Finding the biaxial strain in the (0001) plane that gives SrMn2As2 (P-3m1) the wanted density of states near the Fermi level

At which biaxial strain in the (0001) plane does the density of states near the Fermi level of SrMn2As2 (P-3m1) reach 0.83 states/eV per atom, within 0.01 states/eV per atom? We answered this with calculations using PBEsol in SIESTA. The available runs are restricted to -2, -1, 0, +1 and +2 %, and intermediate settings were not computed.

We started at 0 %, which gives 0.77 states/eV per atom.

As the result is too low and the direction is not yet known, a second run at -1 % followed, giving 0.75 states/eV per atom.

The last two runs, joined by a straight line, suggest roughly +3.0 %, and the nearest setting we could use, +2 %, yields 0.84 states/eV per atom.

The target, 0.83 states/eV per atom, is thus reached within the tolerance after three runs, and the search ends.